The question is which of 8 films that contain tellurium has an electron affinity of 2.724 eV, within 0.040 eV. We calculate the electron affinity with PBE+D3 in VASP, one candidate at a time. Before these calculations, the structures had already been relaxed with PBEsol. Previous calculations supply the band gap of each candidate. They are summarised in the following table.

```
candidate          crystal structure    film  band gap (eV)
HgZnTe2(11-20)                   R3m   4.4 Å           1.67
ZnSnTeC(11-20)                   R3m   7.6 Å           0.47
TeO2(001)                   P4_32_12   9.3 Å           2.46
InAuTe2(11-20)                   R3m   9.1 Å           0.77
Cd5TeSe2S2(100)                I-4m2   8.6 Å           1.13
BaTe3(100)                   P-42_1m  15.8 Å           0.92
MgZnHgTe3(11-20)                P3m1   4.5 Å           2.06
Zn2CdTe2Se(11-20)               P3m1   8.5 Å           1.65
```

We let earlier results guide the search. For films that contain tellurium, those with a larger band gap have mostly shown a smaller electron affinity.

1. For the first candidate, BaTe3(100), the result is 4.021 eV.
2. Too high. We therefore moved to a larger band gap and took TeO2(001), with 2.46 eV. It yields 2.738 eV.

This crystal is the one we were looking for, so the search stops here.